Picking out one of the crystals of space group Pmm2 by its formation energy

Which of these 16 crystals of space group Pmm2 has a formation energy of -1.83 eV/atom, within 0.10 eV/atom? We find out by calculating formation energy for one candidate after another with r2SCAN+rVV10 in the unnamed plane-wave code. Here is the mean nearest-neighbour distance of each candidate, from earlier calculations:

```
candidate    mean nearest-neighbour distance (Å)
ReMo3Se8                                  2.5143
HfTi2GeSe8                                2.5072
HfTa2GeO8                                 2.0078
MgGeSn4O6                                 2.0770
Ca2TaBiO6                                 2.0462
BaSrTi2O6                                 2.0785
ReMo3Te8                                  2.7013
HfTiSn2O6                                 1.9931
TiTaMo2O8                                 2.0172
CuSn3O4                                   2.0503
HfSi2GeO8                                 1.7942
TaSn2BiO6                                 2.0517
NiCu7Ag2Pd2                               2.5789
Ti2BrN2Cl                                 2.1721
SrCaTi2O6                                 2.0274
ZrTi2Pb3O9                                2.0180
```

In crystals of space group Pmm2, the trend from earlier results is that the formation energy is mostly higher where the mean nearest-neighbour distance is larger. We'll let that guide the choice.

The first candidate is HfTa2GeO8, which gives -2.74 eV/atom.

This is too low. A crystal with a larger mean nearest-neighbour distance is next. This is Ti2BrN2Cl, with a mean nearest-neighbour distance of 2.1721 Å. It gives -1.82 eV/atom.

That's within the tolerance of the target, so we have found our crystal.